To find a crystal among 8 crystals of space group Cm that contain carbon whose shear modulus equals 53.45 GPa within 10.00 GPa, we calculated the shear modulus candidate by candidate using PBEsol in the unnamed code. The table below lists the formation energy of each candidate, as known from earlier calculations.

| candidate | formation energy (eV/atom) |
|---|---|
| TiW2CN2 | −0.8831 |
| SiGe6Sn4C | 0.2364 |
| Si8Sn3C | 0.1552 |
| NbW2CN2 | −0.6678 |
| CuAg2Se3C3N3 | 0.3570 |
| Si2C | 0.2214 |
| CuAg2Se2C3SN3 | 0.3201 |
| TaW2CN2 | −0.6619 |

For crystals of space group Cm that contain carbon, a higher formation energy has mostly been found alongside a lower shear modulus in earlier results, which informed the order in which candidates were examined. We began with TiW2CN2, for which the calculation yields 271.02 GPa. As the value lies above the target, the search continued with Si8Sn3C, which has a higher formation energy of 0.1552 eV/atom and gives 52.82 GPa. With agreement within the tolerance, this crystal is the one sought, found after two runs.